Which share of In replaced by Al gives InSb (zinc blende) a band gap of 1.14 eV, within 0.06 eV? To find out, we calculate the band gap with LDA in VASP 6.6.1 at several settings. Only the settings 0, 25, 50, 75 and 100 % are open to calculation, and no values in between can be tried.

At 0 %, the starting point, the result is 0.00 eV.

An extreme setting was used first, and it produced a value below what we want. The search can only go one way from there. The next run, with 50 %, gives 0.55 eV.

The last step went the right way but not far enough, so we go on to 75 %. This gives 0.85 eV.

A linear estimate from the last two runs puts the target near 99 %. The nearest setting we can use is 100 %, and it gives 1.11 eV.

This result lies within the tolerance, which completes the search.